### Density of K3Sb (P6_3/mmc) as a function of pressure

Which pressure gives K3Sb (P6_3/mmc) a density of 3.10 g/cm³, within 0.04 g/cm³? Runs with PBEsol in the unnamed plane-wave code settle it. The available settings are -2, 0, 0.3, 0.7, 1.5, 3, 5, 7.5 and 10 GPa, and no others can be run.

A run at 0 GPa yields 2.37 g/cm³. The value so far is too low. Since pressure raises the density, the next setting is 0.7 GPa. It gives 2.49 g/cm³. A straight line through the last two runs reaches the target at about 4.26 GPa. The nearest available setting is 5 GPa, which gives 3.00 g/cm³. The last step went the right way but not far enough. At 7.5 GPa, further on, the result is 3.22 g/cm³. No available setting reaches 3.10 g/cm³ within the tolerance. The results for 5 GPa and 7.5 GPa, which are neighbours, enclose it. Of these, 5 GPa is closer, giving 3.00 g/cm³. Drawing a straight line between them, the target is met near 6.14 GPa.

The table gives every run from this text in the order it was made.

| pressure (GPa) | density (g/cm³) |
|---|---|
| 0 | 2.37 |
| 0.7 | 2.49 |
| 5 | 3.00 |
| 7.5 | 3.22 |